Among 9 crystals of space group I-4 that contain oxygen, we look for one with a minimum direct gap of 3.44 eV, within 0.20 eV. Each candidate is calculated in turn with PBEsol in Quantum ESPRESSO.

The candidates and their mean nearest-neighbour distances, as found in earlier calculations, are these:

| candidate | mean nearest-neighbour distance (Å) |
|---|---|
| RbLaAu4O8 | 2.0947 |
| BPO4 | 1.4791 |
| CaZrHfPbO6 | 2.1648 |
| LiSiBO4 | 1.5744 |
| GaPO4 | 1.5917 |
| AlPO4 | 1.5713 |
| LiPbBO4 | 1.6312 |
| BeSO4 | 1.4995 |
| LaYScAlO6 | 2.0069 |

Within crystals of space group I-4 that contain oxygen, earlier results link a larger mean nearest-neighbour distance to a smaller minimum direct gap in most cases. This points the search to the next candidate.

For LiSiBO4, calculated first, the result is 7.00 eV. The last value is too high. A larger mean nearest-neighbour distance points to LaYScAlO6, at 2.0069 Å, which gives 3.53 eV. The search stops here, since this crystal meets the requirement. It took two runs.